Adjusting biaxial strain in the (001) plane to obtain a given volume per atom for TiVO4 (Pmc2_1)

At which biaxial strain in the (001) plane does the volume per atom of TiVO4 (Pmc2_1) reach 16.17 Å³, within 0.03 Å³? Calculations with PBEsol in GPAW 26.7.0 are used to answer this. Calculations are available at -0.75, 0, +0.75 and +1.5 % and at no other settings.

We begin at −0.75 %, where the calculation yields 15.74 Å³. It is known that stretching a crystal usually gives it more volume. Given a value that is too low, the search turns to 0 %, where the result is 16.00 Å³. Drawing a straight line through the two latest points, one expects the target at roughly +0.49 %. At +0.75 %, the nearest setting available, the calculation gives 16.18 Å³. Since this falls within the tolerance, the search is complete.